At which share of Ta replaced by Sb does the maximum gap near the Fermi level of Ta2O5 (Pmmn) reach 3.754 eV, within 0.030 eV? Calculations with HSE06 in VASP are used to answer this question. Calculations are available only at the following settings: 0, 6.25, 12.5 and 25 %.

An initial run is made at 0 %, and it gives 3.827 eV. Since the first run already used an extreme setting and its result came out too high, there was no choice about the direction of the next step. That step was 12.5 %, with a result of 3.738 eV. That is close enough to the target of 3.754 eV, so the search stops after two runs. Interpolation suggests that the precise value of 3.754 eV lies at around 10.25 %.